# A target effective hole mass among crystals of three elements

This search covers 11 crystals of three elements. The target is an effective hole mass of 2.070 mₑ, within 0.080 mₑ. LDA (VWN) calculations in FLEUR are run for one candidate at a time. The geometries used here come from an earlier relaxation with PBE. For each candidate, the band gap is already available from earlier calculations. These values are collected in the following table.

```
candidate         structure  band gap (eV)
Ca3PbF8               Pm-3m           4.85
TiSi2C3               I-4m2           0.80
Mg3PbF8               Pm-3m           3.97
MgZn3O4                Amm2           1.21
Zr3GeO8                Cmmm           2.09
Zn5PbS6                P3m1           0.61
CsSnBr3    cubic perovskite           0.61
AlGa2As3               Imm2           0.46
ZrGeO4                 Cmmm           1.16
LiCuS              P6_3/mmc           0.71
Sc2SO2               I4/mmm           1.62
```

Earlier results for crystals of three elements show that those with a larger band gap mostly have a larger effective hole mass. This trend guides the choice of candidates. The calculation for MgZn3O4 comes first. It yields 0.601 mₑ. This is too low. A crystal with a larger band gap is next: Mg3PbF8, with 3.97 eV. It gives 2.113 mₑ. This crystal fulfils the target of 2.070 mₑ. The search is complete.